The aim here is to find the strain along [1-100] under uniaxial stress at which Bi2Te2Se (R3m) has a mean nearest-neighbour distance of 3.0237 Å, within 0.0003 Å. The mean nearest-neighbour distance was calculated with PBE+D3(BJ) in VASP 6.6.1. Runs could be performed only at -1.6, -0.8, 0, +0.8 and +1.6 %.

A first run at +1.6 % gives 3.0250 Å. Our value is too high. We know that stretching a crystal usually moves its atoms apart, so the next setting to try is 0 %, and it yields 3.0232 Å.

The linear estimate based on the last two runs is about +0.44 %. At +0.8 %, the nearest setting available, the result is 3.0239 Å. This meets the target of 3.0237 Å: the run at +0.8 % gives 3.0239 Å. The search needed three runs.

To make the procedure easier to follow, the runs described above are listed here in the order they were made.

| strain (%) | mean nearest-neighbour distance (Å) |
|---|---|
| 1.6 | 3.0250 |
| 0 | 3.0232 |
| 0.8 | 3.0239 |